Target: a strain normal to the plane of 1.1 % for YNi (Pnma), within 0.2 %. Setting varied: biaxial strain in the (001) plane. Method: PBEsol in VASP. Keep in mind that the calculations are available at -1.6, -0.8, +0.8 and +1.6 % and at no other settings.

We start at +1.6 %. This gives -1.9 %.

At this point the result is too low. It is known that a crystal that is stretched in a plane usually gets thinner across it. Following that, the next run uses -0.8 %, and the value there is 1.0 %. This is acceptably close to the target of 1.1 %, so the search is complete.